Target lattice parameter a of GaInSb2 (P3m1) and the pressure that yields it

For GaInSb2 (P3m1), we vary the pressure until the lattice parameter a matches 4.36 Å within 0.01 Å. All runs use PBEsol in VASP 6.6.1. The available settings are limited to 0, 1.5, 3, 4.5 and 6 GPa.

The search begins at 0 GPa, which gives 4.45 Å. We know that pressure usually shortens the lattice parameters. As the present value is too high, the search continues with 3 GPa and obtains 4.36 Å. The result meets the target of 4.36 Å within the tolerance, so the search stops after two runs.